Here we search for the pressure that gives GaAlAs2 (P3m1) a minimum direct gap of 0.772 eV, within 0.010 eV, using PBE+D4 in CP2K. Before these calculations, the structures had been relaxed with a different method, PBE. The choice is limited to 0, 0.5, 1, 1.5 and 2 GPa, the only settings at which runs can be made.

A first run at 1.5 GPa gives 0.867 eV.

The value is too high. With only one run we cannot yet tell which direction lowers it, so a second run follows at 1 GPa: 0.820 eV.

A straight line through the last two runs reaches the target at about 0.49 GPa. The nearest available setting is 0.5 GPa, which gives 0.772 eV.

That is close enough to 0.772 eV, so we stop.